### ScGaInN3 (P3m1): the biaxial strain in the (0001) plane required for a given transverse speed of sound

For ScGaInN3 (P3m1), the biaxial strain in the (0001) plane was sought at which the transverse speed of sound equals 3.830 km/s, within 0.020 km/s. The answer was obtained from PBEsol calculations in Quantum ESPRESSO. The settings at which runs are possible are limited to 0, +0.75, +1.5 and +2.25 %.

A first run was made at 0 % and gave 3.948 km/s. Since the first run already used an extreme setting and its value came out too high, the search could only continue in one direction. The next run was made at +0.75 %, which gave 3.841 km/s. This lies within the tolerance, and the search was stopped after two runs.